## Density across crystals of space group F-43m: search for a target value

Goal: among 14 crystals of space group F-43m, find one with a density of 6.21 g/cm³ within 0.30 g/cm³. Each candidate is calculated in turn with PBE using GPAW. The table below lists the mean atomic mass of each candidate, which is already known.

```
candidate   mean atomic mass (u)
InAu2Sn                   156.87
AlNiCuAg                   64.27
SrTiSnPbO6                 55.74
RbIO4                      46.06
AlAgRuW                   104.94
CsRbSnBr6                  90.72
TaPd5                     118.84
BaTiSnPbO6                 60.71
YFeNi4O8                   36.25
BaNaTiBiO6                 51.32
CsRbGeF6                   45.00
Au2PdSn                   154.77
Li2InTl                    83.27
RbLaMgMoO6                 44.06
```

Among crystals of space group F-43m, earlier results show that a higher mean atomic mass mostly goes with a higher density, and the choice follows this.

The first candidate is AlAgRuW, and its density comes out as 11.27 g/cm³.

Too high. Turning to a lower mean atomic mass, the next candidate is CsRbGeF6 (45.00 u), which gives 3.69 g/cm³.

Linear estimate: a mean atomic mass near 64.93 u. The closest remaining candidate is AlNiCuAg at 64.27 u, which yields 7.79 g/cm³.

From the last two results, a straight line points to a mean atomic mass near 56.84 u. Running SrTiSnPbO6, at 55.74 u, gives 7.06 g/cm³.

Drawing a straight line through the last two points suggests a mean atomic mass of roughly 45.81 u, so RbIO4 (46.06 u) is next. It gives 2.94 g/cm³.

Drawing a straight line through the last two points suggests a mean atomic mass of roughly 53.74 u, so BaNaTiBiO6 (51.32 u) is next. It gives 6.22 g/cm³.

This is the crystal that was looked for. It meets 6.21 g/cm³, and the search needed six runs.